**Finding the pressure that gives Al2Ga2SbAs3 (Fmm2) its desired lattice parameter a**

At which pressure does the lattice parameter a of Al2Ga2SbAs3 (Fmm2) reach 8.078 Å, within 0.007 Å? Calculations with PBEsol in VASP are used to answer this question. Within this study, a crystal can be computed at 0, 1, 2, 3 and 4 GPa only.

Starting at 0 GPa gives a value of 8.193 Å. It is well established that pressure usually shortens the lattice parameters. As the current result was too high, the setting 1 GPa was the sensible next choice, and it returned 8.154 Å. A linear estimate from the two most recent results points to roughly 2.9 GPa. The closest setting that can be used is 3 GPa, and it yields 8.083 Å. This meets the target within the tolerance, and three runs were needed in all.

For reference, all of the runs discussed so far are collected in the following table, in the sequence in which they were made.

| pressure (GPa) | a (Å) |
|---|---|
| 0 | 8.193 |
| 1 | 8.154 |
| 3 | 8.083 |